A search among crystals of space group Pm that contain nitrogen for a specified density

Which of 8 crystals of space group Pm that contain nitrogen has a density of 3.9 g/cm³, within 0.1 g/cm³? The density is calculated for one candidate at a time with PET-OMat-S in UPET 0.3.1.

The mean atomic mass of each candidate is already known and is listed below.

| candidate | mean atomic mass (u) |
|---|---|
| HfSn2N4 | 67 |
| HfSi2N4 | 42 |
| ZrSi4GeN8 | 28 |
| Al7GaN8 | 23 |
| Zr4Nb2C3N3 | 52 |
| Ga5In3N8 | 50 |
| HfGe2N4 | 54 |
| TaNbV2N4 | 54 |

Among crystals of space group Pm that contain nitrogen, a higher mean atomic mass has in earlier results mostly gone together with a higher density. The search makes use of this tendency. For the first candidate, TaNbV2N4, the density comes out as 9.1 g/cm³. Since the value exceeds the target, the next candidate has a lower mean atomic mass. This is Al7GaN8 (23 u), which yields 3.6 g/cm³. From the last two results, a straight line indicates a mean atomic mass of roughly 25 u. ZrSi4GeN8, whose mean atomic mass of 28 u is nearest among those left, gives 3.8 g/cm³. This candidate satisfies the target within the tolerance, which completes the search after three runs.